To find the biaxial strain in the (010) plane at which the density of Nb3CrN4 (Imm2) is 7.739 g/cm³, within 0.008 g/cm³, I ran a series of calculations with CHGNet 0.3.0 in the chgnet package. I should add that I can only run the calculations at -1.5, -1, -0.5 and 0 % and at nothing in between.

My starting point was 0 %, and the result there was 7.643 g/cm³. Since the value was too low and stretching a crystal usually lowers its density, the sensible next step was −1 %. It gave 7.744 g/cm³. Since this lies within the tolerance, the search was complete after two runs. An interpolation between the runs puts exactly 7.739 g/cm³ at around −0.950 %.